This search runs through 11 crystals of three elements, one LDA calculation in ABINIT at a time, until a band gap of 1.943 eV, within 0.100 eV, turns up. The following table collects the mean nearest-neighbour distance of each candidate, as known from earlier calculations.

<table>
<tr><th>candidate</th><th>mean nearest-neighbour distance (Å)</th></tr>
<tr><td>MgBeSe2 (P3m1)</td><td>2.2880</td></tr>
<tr><td>InIrBi (half-Heusler)</td><td>2.7886</td></tr>
<tr><td>TaNbC2 (R-3m)</td><td>2.2027</td></tr>
<tr><td>Ga2SbP (I-42d)</td><td>2.4136</td></tr>
<tr><td>GaAl3N4 (P3m1)</td><td>1.8837</td></tr>
<tr><td>Ga3AsP2 (P3m1)</td><td>2.3458</td></tr>
<tr><td>GaInAs2 (P-4m2)</td><td>2.4861</td></tr>
<tr><td>AlBN2 (P3m1)</td><td>1.6284</td></tr>
<tr><td>PbSb2O6 (P-31m)</td><td>2.0540</td></tr>
<tr><td>BaRu2As2 (I4/mmm)</td><td>2.5969</td></tr>
<tr><td>Hf3TiO8 (Pmm2)</td><td>1.9938</td></tr>
</table>

In earlier results for crystals of three elements, candidates whose mean nearest-neighbour distance is larger mostly have a band gap that is smaller. This guides which one the search tries. The first candidate is GaAl3N4, and its band gap comes out at 3.623 eV. Too high. We turn to TaNbC2, whose mean nearest-neighbour distance is larger at 2.2027 Å, and obtain 0.000 eV. A straight line through the last two results puts the target at a mean nearest-neighbour distance of about 2.0316 Å. Of the remaining candidates, PbSb2O6 comes nearest with 2.0540 Å, and it gives 1.881 eV. The result meets the target of 1.943 eV, so this crystal is the answer.